Selecting among crystals of four elements by maximum zone-centre phonon frequency without LO shift

Which of 14 crystals of four elements has a maximum zone-centre phonon frequency without LO shift of 463.7 cm⁻¹, within 20.0 cm⁻¹? The maximum zone-centre phonon frequency without LO shift is calculated with LDA in VASP, one candidate at a time. The table lists the volume per atom of each candidate from earlier calculations.

| candidate | structure | volume per atom (Å³) |
|---|---|---|
| Ba2TiNbO6 | P4/mmm | 12.85 |
| SnPbSeS | P4/mmm | 25.41 |
| AlTlAsP | R3m | 24.35 |
| GaInCu2O4 | P2/m | 11.91 |
| Al2Ga2InP5 | Imm2 | 20.82 |
| BaAgTeF | P4/nmm | 22.89 |
| Li3AlGa2O6 | C2/m | 8.30 |
| Cs2TlNiF6 | Fm-3m | 16.50 |
| YSc2AlN4 | P2/m | 11.15 |
| Mg2GaAgTe4 | I-42m | 30.68 |
| ScGaIn2O6 | R3 | 11.38 |
| SrHf2SnO6 | Amm2 | 13.58 |
| SrCaSn2O6 | Imm2 | 12.58 |
| Ca2ScTaO6 | P4/mmm | 12.50 |

Earlier results for crystals of four elements show that those with a larger volume per atom mostly have a lower maximum zone-centre phonon frequency without LO shift. This trend guided the choice of candidates.

1. The search starts with ScGaIn2O6, which gives 635.9 cm⁻¹.
2. The result exceeds the target. Cs2TlNiF6, whose volume per atom is larger at 16.50 Å³, follows and gives 461.6 cm⁻¹.

The crystal matches the target of 463.7 cm⁻¹. The search ends after two runs.